The aim was to find the biaxial strain in the (001) plane for which the density of Cu3SbS4 (I-42m) equals 4.815 g/cm³ to within 0.004 g/cm³. To this end, PBEsol calculations were run with VASP 6.6.1. For this search, computations are limited to the settings -1, 0, +1 and +2 %.

At +2 %, a value of 4.759 g/cm³ was obtained in the first run.

A value that is too low has been obtained up to this point. Since stretching a crystal usually lowers its density, the setting +1 % is selected next, and the result is 4.787 g/cm³.

A linear estimate from the two most recent runs gives about 0.0 %. Since 0 % is the nearest available setting, it was used. The result was 4.816 g/cm³.

The tolerance is met, and the search is concluded with three runs in total.